## Adjustment of strain along [010] under uniaxial stress to obtain a given minimum direct gap in Al4SbAsP2 (Pmm2)

The search described here concerns the strain along [010] under uniaxial stress at which the minimum direct gap of Al4SbAsP2 (Pmm2) attains 0.91 eV, allowing a deviation of 0.01 eV. It relies on calculations with r2SCAN, run in VASP 6.6.1. The set of permitted settings comprises -2, -1, 0, +1 and +2 % and nothing beyond these.

An initial calculation at 0 % yields 1.02 eV.

The value exceeds the target, but one run gives no indication of the direction to take. A second run at -1 % gives 1.05 eV.

The previous step moved away from the target, so the search turns to +2 %, on the opposite side. This yields 0.91 eV.

This value lies within the tolerance, and the search concludes.